Using PET-OMAD-S in UPET, I searched for the biaxial strain in the (110) plane at which the calculated density of LiNi2Sn (Heusler) equals 7.873 g/cm³ to within 0.020 g/cm³. Calculations can be carried out only at the following settings: -2, -1, 0, +1 and +2 %.

I started the search at 0 %, which gave 7.796 g/cm³. It is known that stretching a crystal usually lowers its density. As my value so far was too low, I moved to -1 %, where the calculation gave 7.885 g/cm³.

With 7.885 g/cm³ at -1 %, the target of 7.873 g/cm³ is met after two runs in total. Between the computed settings, 7.873 g/cm³ would be reached exactly at approximately -0.87 %.